I sought the biaxial strain in the (0001) plane at which the volume per atom of Al2SbAs (P3m1) comes to 26.78 Å³ with a tolerance of 0.08 Å³, running PBEsol calculations in VASP at several settings. Calculations are available only at the following settings: -2, -1, 0, +1 and +2 %.

The run at +1 %, with which I began, gives 26.41 Å³.

It is known that stretching a crystal usually gives it more volume. With the current value too low, this points me towards +2 %, where the result is 26.81 Å³. This lies within the tolerance of the target, so I end the search here, after two runs.